The question is which thickness of a film with (10-10) faces brings the density of states near the Fermi level of NiPd (R-3m) to 1.734 states/eV per atom, within 0.002 states/eV per atom. It is answered with PBE in Quantum ESPRESSO. Values are available at 3.9, 4.7, 5.4 and 6.2 Å. Other settings have no entries.

The search begins at 5.4 Å, with a result of 1.727 states/eV per atom.

Too low. A single run gives no direction, so we try 4.7 Å. The result is 1.733 states/eV per atom.

The target is met within the tolerance. The search ends after two runs.